## HfSnS4 (Cmmm): setting the strain normal to the plane by biaxial strain in the (001) plane

For HfSnS4 (Cmmm), runs with PET-OMat-S in UPET search for the biaxial strain in the (001) plane that brings the strain normal to the plane to -0.82 %, within 0.20 %. At settings other than -2, -1, +1 and +2 %, no runs can be done.

The search begins at -1 %, with a result of 0.88 %.

Next is +2 %, chosen because a crystal that is stretched in a plane usually gets thinner across it and the value so far is too high. It gives -1.49 %.

A straight line through the last two runs reaches the target at about +1.2 %. The nearest available setting, +1 %, gives -0.79 %.

The target of -0.82 % is met within the tolerance, and the search is complete after three runs.